Take Zr (hcp). Which biaxial strain in the (0001) plane gives it a density of 6.51 g/cm³, to within 0.01 g/cm³? We'll find out by running CHGNet 0.3.0 in the chgnet package. The choices are -1, 0, +1 and +2 %. Those are the only settings we can run.

First run: 0 %. Result: 6.46 g/cm³. The last value was too low. We know stretching a crystal usually lowers its density. That tells us the side to search. -1 % is next, and it gives 6.52 g/cm³. That is within the tolerance. We stop here. For exactly 6.51 g/cm³, interpolation between the runs gives about -0.83 %.